### A search for a set shear modulus across crystals of two elements

The task is to find which of 11 crystals of two elements has a shear modulus of 21.03 GPa, within 3.00 GPa. We calculate the shear modulus one candidate at a time with MACE-MPA-0 in MACE 0.3.16. Earlier calculations supply the volume per atom for every candidate. The table collects these values.

```
candidate  structure  volume per atom (Å³)
Bi2O5           Cmmm                17.920
ZnS           P6_3mc                20.236
Nb5W            P2/m                17.849
Co3Rh           Pmm2                11.918
Fe3Cu5          P4mm                12.022
Nb3Mo4          C2/m                16.617
InSe       rock salt                26.477
Ga3Ru5          Cmmm                14.107
TaW5            Cmmm                16.390
ThPt3       P6_3/mmc                19.192
CuAg7          Fm-3m                17.381
```

Among crystals of two elements, those with a larger volume per atom mostly have a lower shear modulus, according to earlier results. We use this to choose the next candidate.

The search begins with CuAg7. Its shear modulus comes out at 27.86 GPa. To bring the value down, we pick a crystal with a larger volume per atom, Bi2O5 at 17.920 Å³. It gives 20.38 GPa. This crystal meets the target of 21.03 GPa, so the search ends after two runs.